# Picking a crystal by its band gap: a look at crystals of three elements

Here the goal is a band gap of 4.485 eV, to within 0.200 eV, and the candidates are 10 crystals of three elements. Using revPBE in GPAW, we calculate them one at a time. The crystal structures were relaxed beforehand with PBE, a different method from the one used for these values.

What we already know is the mean atomic mass of each crystal:

| candidate | structure | mean atomic mass (u) |
|---|---|---|
| Cs4TeSe5 | Cm | 105.41 |
| MgAgP | Pnma | 54.38 |
| ZnBe3O4 | I-42m | 19.55 |
| ZnPtSe2 | C2/m | 104.60 |
| HfSiO4 | C2 | 45.10 |
| SiGeO4 | C222_1 | 27.45 |
| SrCO3 | Pnma | 29.53 |
| GaAlN2 | I4_1/amd | 31.18 |
| TiGeO4 | Cmmm | 30.75 |
| MgTi2O5 | Cmc2_1 | 25.00 |

For crystals of three elements, earlier results show that mean atomic mass and band gap tend to move in opposite directions: a higher mean atomic mass mostly means a smaller band gap. We use this to pick the next candidate.

1. MgTi2O5 goes first, and its band gap comes out at 2.831 eV.
2. The value lies below the target. A crystal with a lower mean atomic mass should help, so ZnBe3O4 (19.55 u) is next, giving 4.338 eV.

So this is the crystal we set out to find, and it took two runs to get there.